We look for the pressure that brings the maximum zone-centre phonon frequency without LO shift of RbLaO2 (R-3m) to 434.8 cm⁻¹, allowing a deviation of 2.0 cm⁻¹. Each run uses PBEsol in VASP 6.6.1. Keep in mind that the crystal can be computed at 0, 2.5, 5 and 7.5 GPa only.

Starting at 0 GPa, we obtain 410.9 cm⁻¹.

Next comes 5 GPa, which gives 433.9 cm⁻¹. It is chosen because the first run, made at the extreme setting, gave a value that was too low, so only settings on the opposite side are left to try.

No more runs are needed, since this result is within the tolerance of the target.